Here the goal is a volume per atom of 14.987 Å³ for SiO2 (P4_12_12), to within 0.060 Å³, by adjusting the biaxial strain in the (001) plane. I did the calculations with PBE in VASP 6.6.1. For this I'm restricted to runs at -1.2, 0, +1.2 and +2.4 %.

My first run was at 0 %, which gives 15.360 Å³.

The result so far is too high, and stretching a crystal usually gives it more volume. That points to -1.2 %, and the run there gave 14.957 Å³.

That falls inside the tolerance, and the search took two runs in total.

Between the runs, an interpolation puts exactly 14.987 Å³ at about -1.11 %.